The task is to find the biaxial strain in the (100) plane that gives CdAgIrSn (P2_1) a mean nearest-neighbour distance of 2.6697 Å. The result may differ from the target by 0.0003 Å. Each run uses PET-OMAD-S in UPET 0.3.1. The only settings that can be computed are -1.6, -0.8, 0, +0.8 and +1.6 %.

The first run is at 0 %. It gives 2.6738 Å. The current value is too high. From physics, stretching a crystal usually moves its atoms apart. The search therefore moves to -0.8 %. This run gives 2.6704 Å. The change was in the right direction. It was too small. A run further on, at -1.6 %, gives 2.6697 Å. This value is close enough to 2.6697 Å. The search ends after three runs.